Among 9 crystals of the WC type, a crystal with an elastic constant C33 of 674.86 GPa is sought, within a tolerance of 20.00 GPa. Each candidate is calculated in turn, with PBE in the unnamed code.

For each candidate, the mean nearest-neighbour distance is available from earlier work and is summarised here.

| candidate | mean nearest-neighbour distance (Å) |
|---|---|
| CoCu | 2.50 |
| WN | 2.20 |
| ZrTe | 2.93 |
| NbP | 2.55 |
| MoN | 2.19 |
| TaN | 2.24 |
| NbN | 2.24 |
| CrN | 2.02 |
| NbC | 2.28 |

Among crystals of the WC type, a larger mean nearest-neighbour distance has in earlier results mostly gone with a lower elastic constant C33, and the selection is made accordingly.

The first calculation, for ZrTe, yielded 186.40 GPa.

The value lies below the target. The next calculation was for CoCu, which has a smaller mean nearest-neighbour distance (2.50 Å), and the result was 286.72 GPa.

As the value is too low, the search moved to a smaller mean nearest-neighbour distance, choosing CrN (2.02 Å). The calculation gave 934.29 GPa.

A linear estimate from the last two results placed the target at a mean nearest-neighbour distance of about 2.21 Å. The nearest candidate left was WN (2.20 Å), which gave 694.19 GPa.

WN gives 694.19 GPa, which satisfies the target of 674.86 GPa. This concludes the search, which required four runs.